The question addressed here is which of 13 crystals of four elements reaches a formation energy of -0.65 eV/atom, with a tolerance of 0.04 eV/atom. It is answered by calculating the formation energy with PBE+D3(BJ) in GPAW, candidate by candidate. The following table lists the mean nearest-neighbour distance of the candidates, taken from previous calculations.

| candidate | mean nearest-neighbour distance (Å) |
|---|---|
| Zr2HfTeSe5 (Cm) | 2.687 |
| ZrSnAs2I2 (P2/m) | 2.748 |
| TiRe2WTe8 (Pm) | 2.707 |
| NbSn2Se2S4 (Cm) | 2.534 |
| TiPdMoS6 (Cm) | 2.381 |
| W4As3Te2Br3 (Pm) | 2.602 |
| Ga3In3Te2Se4 (Cm) | 2.567 |
| VMo3Se3S5 (P3m1) | 2.418 |
| HfTiBrCl7 (P1) | 2.339 |
| InSbTe2Se (P2_1/m) | 2.867 |
| Al2Ga3As4P (Cm) | 2.424 |
| NbReMo2S8 (P-6m2) | 2.412 |
| TaW2MoSe8 (P-6m2) | 2.547 |

The search is guided by earlier results for crystals of four elements: in these, a larger mean nearest-neighbour distance is mostly accompanied by a higher formation energy. The search begins with TiRe2WTe8, for which the calculated formation energy is -0.18 eV/atom. That is too high, so the next candidate has a smaller mean nearest-neighbour distance: TaW2MoSe8, at 2.547 Å. It gives -0.65 eV/atom. This is close enough to the target of -0.65 eV/atom, and the search concludes with this crystal after two runs.